# Finding the right number of layers for the effective electron mass of LiIO4 (I4_1/a)

Our aim was to tune the number of layers until the effective electron mass of LiIO4 (I4_1/a) came within 0.020 mₑ of 1.071 mₑ. All runs were done in Quantum ESPRESSO 7.5 with PBE+D3(BJ). The runs were limited to 1, 2, 3 and 5 layers, so no other settings were available to us.

At 2 layers, the result is 0.846 mₑ. The value is below the target, but from a single run we do not know in which direction to move. A second run at 5 layers gives 0.659 mₑ. The last step went the wrong way, so we tried 1 layer, on the other side. It gives 1.061 mₑ. We stopped here, since this result is within the tolerance. In total the search took three runs.